At which pressure the band gap of LiICl2 (R-3m) comes to 1.53 eV, within 0.03 eV, is settled here by calculations with PBE+D4 in CP2K. Only the settings 0, 1.5, 3 and 4.5 GPa were available for the runs.

With 4.5 GPa as the first setting, the result is 0.97 eV.

Because the opening run already used the outermost setting and came out too low, the search could move in one direction only. The next run used 3 GPa, with the result 1.11 eV.

The last step went the right way but not far enough, so the next run is at 0 GPa, further on. It gives 1.53 eV.

Since this result is close enough to the target of 1.53 eV, the search ends.

The table below lists all runs described above, in the order in which they were carried out.

```
pressure (GPa)	band gap (eV)
4.5	0.97
3	1.11
0	1.53
```